Finding the biaxial strain in the (001) plane at which KF (rock salt) reaches a given minimum direct gap

For KF (rock salt), the biaxial strain in the (001) plane is sought at which the minimum direct gap comes to 9.985 eV within 0.010 eV. The runs use G0W0@LDA in ABINIT 10.8.3. The geometries used here had been relaxed with r2SCAN. Calculations are available only at the following settings: 0, +0.8, +1.6 and +2.4 %.

The run at 0 % comes first and gives 10.177 eV. A value that is too high at an extreme setting leaves one direction open. The search moves to +0.8 %, which gives 10.101 eV.

Still short of the target, the next run goes further, to +2.4 %, and yields 9.957 eV. With the target between the values at +0.8 % and +2.4 %, the search moves to +1.6 %, which gives 10.030 eV. The search ends without a setting that meets the target. The settings +1.6 % and +2.4 % are adjacent, and their results enclose 9.985 eV, yet both lie outside the tolerance. Of the two, +2.4 % comes closest with 9.957 eV. Interpolating linearly gives about +2.09 %.